Candidates: 12 films that contain selenium. Target electron affinity 4.796 eV ± 0.070 eV. One calculation per candidate, revPBE, GPAW. Structures relaxed beforehand with PBE. From earlier calculations, band gap is already available for each candidate:

```
candidate           crystal structure                    film  band gap (eV)
SnSe2(001)                      Fd-3m                  11.1 Å           0.32
SnPb4Te4Se(100)                  Imm2                   4.6 Å           1.05
Mg2Zn8Se5S5(11-20)                  –  8 Å, Se at the surface           2.55
Hg5Te3Se2(100)                     C2                  15.4 Å           0.50
Sb4Te5Se(010)                    C2/m                   4.2 Å           1.44
Bi2SeO2(101)                   I4/mmm                  11.2 Å           1.36
Cd2SeS(11-20)                    R-3m                   7.9 Å           0.33
MgPbSeS(11-20)                    R3m                   8.1 Å           2.00
Hg2TeSe(11-20)                   P3m1                   9.1 Å           0.82
Pb5Te2Se3(100)                   C2/m                  12.9 Å           0.69
Zn3CdSe2S2(11-20)                P3m1                   4.0 Å           2.78
ZnCdSeS(11-20)                   P3m1                   4.1 Å           2.56
```

Among films that contain selenium, those with a larger band gap have mostly had a smaller electron affinity in earlier results, so the search uses band gap as a guide.

Run 1, ZnCdSeS(11-20): electron affinity 3.481 eV. To bring the result up, SnPb4Te4Se(100) is calculated next, with a smaller band gap of 1.05 eV. It gives 3.244 eV. Away from the target with SnPb4Te4Se(100), contrary to what band gap suggested. Continuing the search. To bring the result up, Cd2SeS(11-20) is calculated next, with a smaller band gap of 0.33 eV. It gives 4.759 eV. Accepted as the crystal looked for. Total: three runs.